# Which of the films that contain magnesium has the required electron affinity

Given 17 films that contain magnesium, we look for one whose electron affinity equals 4.13 eV within 0.08 eV, calculating candidates one by one with r2SCAN in VASP 6.6.1. These calculations start from structures relaxed with PBE. The table lists the band gap of every candidate, taken from earlier calculations.

| candidate | crystal structure | film | band gap (eV) |
|---|---|---|---|
| MgSiSb2(010) | Pna2_1 | 13.5 Å | 1.0 |
| BaMgC2O6(11-20) | R-3m | 5.1 Å | 4.6 |
| Mg2AsI(11-20) | R3m | 11.2 Å | 1.7 |
| MgTe(10-10) | P6_3mc | 12.0 Å | 2.4 |
| MgHf2O5(001) | Cmcm | 10.5 Å | 4.2 |
| SrMg2N2(11-20) | P-3m1 | 7.3 Å | 1.0 |
| MgO(110) | – | 10 Å, Mg at the surface | 2.6 |
| MgCd2Te3(11-20) | P3m1 | 9.3 Å | 2.1 |
| CaMgS2(10-10) | R-3m | 6.7 Å | 2.3 |
| Mg2Zn8Te5S5(11-20) | – | 8 Å, Te at the surface | 2.8 |
| MgH2(001) | rutile | 6.0 Å | 4.2 |
| MgPbTeSe(11-20) | R3m | 6.4 Å | 1.0 |
| MgTiN2(001) | Pnma | 3.6 Å | 2.2 |
| Mg4ZnS5(100) | C2/m | 10.6 Å | 1.6 |
| Mg3Zn2O5(110) | I4/mmm | 8.6 Å | 2.6 |
| Sr2MgWO6(100) | I4/m | 5.6 Å | 3.0 |
| MgS(10-10) | P6_3mc | 3.5 Å | 1.5 |

Among films that contain magnesium, a larger band gap mostly goes with a smaller electron affinity, according to earlier results. The search uses this rule. A first calculation, for MgTiN2(001), yields an electron affinity of 2.58 eV. The result is below target, so a smaller band gap is called for. MgSiSb2(010) has 1.0 eV and comes out at 4.14 eV. The condition is satisfied, and the search is complete after two runs.